At which share of Zn replaced by Cd does the density of MgZnTe2 (P3m1) come to 4.51 g/cm³, within 0.01 g/cm³? We determine this with PET-OMat-S in UPET 0.3.1. Only the settings 0, 33.3, 66.7 and 100 % are open to calculation.

At 0 %, the first run yields 4.46 g/cm³. A first result below the target at the outermost setting leaves only one direction open. The search therefore turns to 66.7 % and finds 4.56 g/cm³. Drawing a straight line through the last two results, we expect the target at about 33 %. The nearest setting, 33.3 %, yields 4.52 g/cm³. This lies within the tolerance of the target, so the search ends.